## A target effective electron mass among crystals of space group P3m1

One candidate at a time, the effective electron mass of 14 crystals of space group P3m1 is calculated with PBE in SIESTA until one comes to 2.26 mₑ within 0.07 mₑ.

Earlier calculations supply the band gap for the candidates, tabulated here.

```
candidate	band gap (eV)
ZnSiN2	0.7
Li2CuBr2Cl	2.0
ZnHgS2	0.5
La5LuO9	3.7
Al5GaN6	3.4
Mg2Cd4SeS5	1.6
K2CuBr2Cl	1.5
Mg2Cd2HgS5	0.9
Na2CuBr2Cl	1.5
Al3SbAsP	0.6
ScB5N6	0.9
CaZn3O4	0.8
MgZn2O3	1.4
Mg6TeSeS4	1.3
```

In crystals of space group P3m1, as earlier results show, a larger effective electron mass mostly accompanies a larger band gap. The search uses this as a guide.

A first calculation, for Al5GaN6, gives 0.30 mₑ. Below target. Next is La5LuO9, whose band gap is larger, at 3.7 eV. It returns 2.22 mₑ. That matches the target of 2.26 mₑ within the tolerance, so this is the crystal looked for, found after two runs.